### On the biaxial strain in the plane normal to [001] required for a given volume per atom of Ru (hcp)

For Ru (hcp), the biaxial strain in the plane normal to [001] is sought at which the volume per atom equals 13.27 Å³ within a tolerance of 0.04 Å³. The calculations are done with LDA in the unnamed code. A run may be performed at each of the settings -3, -2, -1.5, -0.5, 0, +0.5, +1, +1.5, +2, +2.5 and +3 %, but at no other setting.

At 0 %, the first calculation yields 13.09 Å³. With the value too low, the choice of the next setting follows from physics: stretching a crystal usually gives it more volume. The run at +1.5 % gives 13.38 Å³. A straight line through the last two runs reaches the target at about +0.93 %. The nearest available setting is +1 %, which gives 13.28 Å³. This lies within the tolerance of the target value, and no further runs are needed.